For GaAlAs2 (P-4m2), the biaxial strain in the (001) plane is sought that gives a volume per atom of 22.94 Å³ to within 0.03 Å³. Each setting is evaluated with GFN1-xTB in tblite. Because the runs were restricted to -1.6, -0.8, 0, +0.8 and +1.6 %, intermediate settings are not considered here.

A first calculation is made at -0.8 % and gives 22.66 Å³.

As the result is too low and stretching a crystal usually gives it more volume, the search moves to 0 %. That run gives 22.81 Å³.

The last two runs, joined by a straight line, point to roughly +0.69 %. Since +0.8 % is the nearest setting available, it is calculated next and gives 22.96 Å³.

This lies within the tolerance, and the search ends.

Listed in the table that follows are all of the runs discussed above, from first to last.

| strain (%) | volume per atom (Å³) |
|---|---|
| -0.8 | 22.66 |
| 0 | 22.81 |
| 0.8 | 22.96 |